Searching over the shear strain between [010] and [100] for a wanted band gap of Al2GaIn2Sb5 (Imm2)

Our goal is a band gap of 0.18 eV for Al2GaIn2Sb5 (Imm2), within 0.01 eV, and the setting we can change is the shear strain between [010] and [100]. We find it by running TPSS calculations in VASP. The crystal structures used here were relaxed beforehand with a different method, PBE. It helps to know from the start that runs are possible only at 0, +1.5, +3 and +4.5 % and at no setting in between.

Our first calculation is at 0 %, and the result is 0.26 eV. With +3 %, the next run gives 0.21 eV. We chose this setting because the first run, made at one end of the range, gave a value that was too high, which leaves only the settings on one side. A linear estimate from the last two runs puts the target at about +4.8 %. The nearest setting we can use is +4.5 %, which gives 0.18 eV. This is within the tolerance, so we stop. In total the search needed three runs.